In this exercise I search 10 crystals that contain germanium for a minimum direct gap of 0.34 eV, within 0.04 eV, calculating one candidate at a time with PBE in SIESTA. I took crystal structures that had already been relaxed with rev-vdW-DF2. The mean atomic mass of each candidate is already known and listed below.

```
candidate,mean atomic mass (u)
Ge2Bi2Te5 (R3m),133
MgGeO2 (P4mm),32
Ge2IN (Pmn2_1),72
ZnGe2SnO4 (I4mm),49
Ge2SeS (P2_1/m),64
Ge2PBr (Pmn2_1),64
GePb7O8 (Cm),103
GeBiSb3Te7 (P3m1),128
GeBiSb3S7 (P3m1),73
Sc2Ge2S5 (P-3m1),44
```

I choose the candidates using a trend from earlier results: among crystals that contain germanium, the minimum direct gap is mostly smaller where the mean atomic mass is higher.

Starting with Ge2IN, I find 0.95 eV.

This is too high, so I take a crystal with a higher mean atomic mass next: GePb7O8, whose mean atomic mass is 103 u. It gives 1.10 eV.

The rule of thumb fails for GePb7O8, whose result moved away from the target. Clearly mean atomic mass does not decide everything. I continue. Since the value is too high, I move to Ge2Bi2Te5, whose mean atomic mass is higher at 133 u. The result is 0.35 eV.

That fits 0.34 eV within the tolerance, and the search ends after three runs.